Screening of crystals of space group P4/mmm for a target maximum zone-centre phonon frequency without LO shift

Among 11 crystals of space group P4/mmm, a crystal with a maximum zone-centre phonon frequency without LO shift of 650.48 cm⁻¹, within 20.00 cm⁻¹, is sought. Candidates are calculated one after the other with PET-OMAD-S in UPET 0.3.1. Below, the candidates are listed together with their mean nearest-neighbour distance, known from earlier calculations.

```
candidate  mean nearest-neighbour distance (Å)
Sn4Se3S                                  2.917
Al3Cu2Ir                                 2.567
MgAuPd6                                  2.759
NaAgCl2                                  2.740
Zn2CuAg                                  2.568
CaCdO2                                   2.355
MgZr2BrN3                                2.242
Al5AuW2                                  2.729
ZnSnSe2                                  2.802
ZrAlCN                                   2.206
GaPt6As                                  2.753
```

Among crystals of space group P4/mmm, a larger mean nearest-neighbour distance has mostly been found together with a lower maximum zone-centre phonon frequency without LO shift in earlier results. The choice of the next candidate is guided by this.

A first calculation was made for Al5AuW2, giving 347.28 cm⁻¹. Since the result was too low, MgZr2BrN3 was chosen next for its smaller mean nearest-neighbour distance of 2.242 Å. A value of 650.83 cm⁻¹ was obtained. This crystal is therefore taken to be the one sought, and the search is concluded after two runs.